The aim here is to find the share of Al replaced by In that gives ScAl3 (Cu3Au type) an entropy at 298 K of 30.22 J/(K·mol of atoms) within 1.00 J/(K·mol of atoms). All calculations were done with PBEsol in VASP 6.6.1. Only 0, 33.3, 66.7, 83.3 and 100 % can be used as settings.

A first run at 83.3 % results in 39.29 J/(K·mol of atoms). The value is too high. Since one run alone does not indicate the direction, I tried 66.7 % next and obtained 35.95 J/(K·mol of atoms). Drawing a straight line through the two most recent results puts the target at roughly 38 %. The nearest setting I can use is 33.3 %. It gives 29.53 J/(K·mol of atoms). That is close enough to the target of 30.22 J/(K·mol of atoms), and no further runs were needed.